## Finding the pressure that gives CoSe (NiAs type) the wanted density of states near the Fermi level

This page tracks a search: what pressure brings the density of states near the Fermi level of CoSe (NiAs type) to 0.89 states/eV per atom, to within 0.01 states/eV per atom? The calculations use PW91 in Elk. A relaxation with PBEsol provides the crystal structures for these calculations. The workflow accepts only 0, 2, 4 and 8 GPa as settings, so the answer has to come from this list.

Starting at 8 GPa, we obtain 0.82 states/eV per atom. We begin at the edge of the range and get a value that is too low. This leaves one direction open, so we continue with 4 GPa and obtain 0.86 states/eV per atom.

The last step goes the right way but not far enough, so we continue to 2 GPa. It gives 0.89 states/eV per atom. The result falls within the tolerance, and we stop after three runs.